Matching a target bulk modulus within a set of crystals that contain zinc

Here the aim was a bulk modulus of 69.14 GPa, within 0.90 GPa, among 10 crystals that contain zinc. Each candidate was calculated in turn at the Stillinger-Weber level in LAMMPS. Values of the volume per atom from earlier calculations are available for all candidates and are collected in the table below.

| candidate | volume per atom (Å³) |
|---|---|
| Zn7HgSe7S (Pm) | 23.03 |
| Zn3HgTe2SeS (Cm) | 26.03 |
| ZnHg2SeS2 (I-4m2) | 24.07 |
| ZnHg2Te3 (Imm2) | 31.81 |
| ZnCd2Se3 (Imm2) | 25.94 |
| Zn2Cd3HgTe6 (P1) | 31.96 |
| ZnCd3Se4 (P2_1) | 26.38 |
| Zn3Cd3Te5Se (Cm) | 29.93 |
| Zn4TeSe2S (Cm) | 23.58 |
| ZnHg3Se2S2 (Cm) | 25.23 |

Earlier results for crystals that contain zinc show that those with a larger volume per atom mostly have a lower bulk modulus, and this trend guided the choice of candidates. With Zn2Cd3HgTe6 as the first candidate, the bulk modulus is 45.90 GPa. With the value below the target, we turned to ZnHg3Se2S2, whose volume per atom is smaller at 25.23 Å³, giving 63.55 GPa. From the last two results, a straight line meets the target at a volume per atom of roughly 23.10 Å³. Among those left, Zn7HgSe7S is nearest with 23.03 Å³, and its result is 69.00 GPa. This crystal is therefore the one sought, and the search ended after three runs.